This search looked for the biaxial strain in the (0001) plane that brought the in-plane stress of Au5Sb (R32) to 0.795 GPa, within 0.100 GPa, using PBEsol calculations in Quantum ESPRESSO 7.5. Only -1.6, -0.8, +0.8 and +1.6 % were available as settings for the runs.

The search began at -1.6 %, which gave -1.615 GPa. At this point the result was too low. It is known that more stretching needs more tensile stress, so the search moved to -0.8 %. This gave -0.779 GPa. From the last two runs, a linear estimate placed the target near +0.71 %. The closest setting that could be used was +0.8 %, where the value was 0.727 GPa. This met the target within the tolerance. In all, three runs were made.

Every run mentioned above appears in the table below, in the order it was made.

```
strain (%)  in-plane stress (GPa)
-1.6                       -1.615
-0.8                       -0.779
0.8                         0.727
```